This part of the data set records a search for the biaxial strain in the (001) plane that brings the in-plane stress of Si3N4 (Fd-3m) to −4.3 GPa, to within 0.9 GPa, using calculations with PBEsol in the unnamed code. Runs can be carried out at -1.5, -0.75, +0.75 and +1.5 % and at no other settings.

The initial run is made at +1.5 % and gives 8.3 GPa.

The value so far was too high, and since more stretching needs more tensile stress, the search moved to +0.75 %, which gave 4.3 GPa.

From a straight line through the previous two points, the target should lie at about −0.86 %. The run at −0.75 %, the closest setting available, returns −4.6 GPa.

With this the search was complete, since the result is within the tolerance.